At which share of N replaced by C does the lattice parameter a of Si3Ge2SnN8 (Pm) reach 7.897 Å, within 0.010 Å? We answer this with calculations using PBEsol in VASP. Only the following settings can be used in a run: 0, 4.17, 6.25 and 12.5 %.

At 0 %, the first run gives 7.868 Å. The result of the first run, made at the edge of the range of settings, was below the target. This leaves settings on one side only. Of these, 6.25 % is run next, with the result 7.949 Å. A straight line through the last two runs reaches the target at about 2.2 %. The nearest available setting is 4.17 %, and it gives 7.924 Å. The target of 7.897 Å lies between the results of 0 % and 4.17 %. These two settings are neighbours, so there is nothing left to try between them, and neither result is within the tolerance. The closer result belongs to 4.17 %, at 7.924 Å. By linear interpolation, the target would be reached at about 2.2 %.

The runs described in this section appear in the table below, in the order in which they were carried out.

| share replaced (%) | a (Å) |
|---|---|
| 0 | 7.868 |
| 6.25 | 7.949 |
| 4.17 | 7.924 |